### A target Young's modulus sought within crystals that contain lithium

The question addressed here is which of 9 crystals that contain lithium reaches a Young's modulus of 260.3 GPa, with a tolerance of 5.0 GPa. It is answered by calculating the Young's modulus with PBE in SIESTA 5.4.2, candidate by candidate. The following table lists the mean nearest-neighbour distance of the candidates, taken from previous calculations.

```json
[
  {"candidate": "KLiS", "structure": "P6_3/mmc", "mean nearest-neighbour distance (Å)": 2.7385},
  {"candidate": "Li5Mg3", "structure": "Cmmm", "mean nearest-neighbour distance (Å)": 2.9485},
  {"candidate": "LiAg3I4", "structure": "C2/m", "mean nearest-neighbour distance (Å)": 3.0696},
  {"candidate": "Li2O", "structure": "antifluorite", "mean nearest-neighbour distance (Å)": 2.0297},
  {"candidate": "LiHgO", "structure": "P4/mmm", "mean nearest-neighbour distance (Å)": 2.1691},
  {"candidate": "Li3Cu2Cl5", "structure": "C2/m", "mean nearest-neighbour distance (Å)": 2.3562},
  {"candidate": "LiMg", "structure": "CsCl type", "mean nearest-neighbour distance (Å)": 2.9708},
  {"candidate": "Li3As", "structure": "Cu3Au type", "mean nearest-neighbour distance (Å)": 2.8136},
  {"candidate": "Li2TaAsO6", "structure": "R-3", "mean nearest-neighbour distance (Å)": 1.9101}
]
```

Among crystals that contain lithium, earlier results indicate that a larger mean nearest-neighbour distance mostly goes with a lower Young's modulus. The choice of candidates follows this trend.

1. The first candidate is KLiS, whose Young's modulus comes out as 48.2 GPa.
2. Too low. The search turns to Li2TaAsO6, whose mean nearest-neighbour distance of 1.9101 Å is smaller, and finds 263.0 GPa.

This is close enough to the target of 260.3 GPa, and the search concludes with this crystal after two runs.